At which biaxial strain in the (001) plane does the density of HfGeO4 (Cmmm) come to 7.553 g/cm³, within 0.030 g/cm³? We run SevenNet-l3i5 calculations in SevenNet 0.13.0 to find out. At present the workflow accepts just the settings -3, -1.5, 0, +1.5 and +3 %.

The first result is 7.768 g/cm³, at 0 %. The current value is too high, and stretching a crystal usually lowers its density. The next run therefore uses +3 % and returns 7.456 g/cm³. A straight line through the last two runs reaches the target at about +2.1 %. The nearest available setting is +1.5 %, and it gives 7.613 g/cm³. Neither +1.5 % nor +3 % reaches the tolerance, although 7.553 g/cm³ lies between their results. The search therefore stops with +1.5 % as the nearest setting, giving 7.613 g/cm³, and estimates by a straight line that the target falls at about +2.1 %.